### The density of Ta4NbC5 (R-3m) as the biaxial strain in the (0001) plane is varied

At which biaxial strain in the (0001) plane does the density of Ta4NbC5 (R-3m) come to 13.092 g/cm³, within 0.020 g/cm³? We answered this with LDA calculations in VASP. Only 0, +1, +2 and +3 % are available as settings for the runs.

The first run, at +3 %, gives 12.947 g/cm³.
It is known that stretching a crystal usually lowers its density. The result so far was too low, so the next setting was +1 %. This gave 13.270 g/cm³.
From a straight line through the last two results, the target lies at about +2.1 %. At +2 %, the closest setting, the value is 13.106 g/cm³.
The target was 13.092 g/cm³, and this result is within the tolerance. The search ended after three runs.

The table below lists all runs in the order in which they were made.

| strain (%) | density (g/cm³) |
|---|---|
| 3 | 12.947 |
| 1 | 13.270 |
| 2 | 13.106 |